This section asks one question. What pressure gives Si2C3 (R3m) a lattice parameter c of 40.638 Å, within 0.030 Å? Runs with PBEsol in VASP 6.6.1 settle it. The calculations can be done at 0, 3, 6, 9 and 12 GPa only.

The search begins at 0 GPa, with a result of 41.200 Å. The current result is too high. Because pressure usually shortens the lattice parameters, the search turned to 3 GPa, which gave 40.881 Å. By a linear estimate from the last two runs, the target lies near 5.3 GPa. The closest setting is 6 GPa. Its result is 40.705 Å. The last step went the right way but not far enough. So the next run is at 9 GPa, further on. It gives 40.551 Å. Between the neighbouring settings 6 GPa and 9 GPa, the result passes the target of 40.638 Å. Neither result is within the tolerance. The closest value is 40.705 Å, from 6 GPa. A straight line between the two points meets the target at about 7.3 GPa.